Let's find which pressure brings the lattice parameter c of TaB2 (P6/mmm) to 3.2923 Å, within 0.0020 Å. The calculations use PBE in GPAW 26.7.0. The set of possible runs is limited to 0, 3, 6 and 9 GPa.

At 0 GPa, the first calculation comes out at 3.3298 Å.

The value so far is too high. We know that pressure usually shortens the lattice parameters, so the next setting should lie on the side that corrects this. That points to 3 GPa, which gives 3.3166 Å.

Using a straight line through the two latest runs, we'd expect the target at about 8.5 GPa. We run the nearest setting, 9 GPa, and get 3.2921 Å.

That meets the target of 3.2923 Å within the tolerance. The search took three runs in total.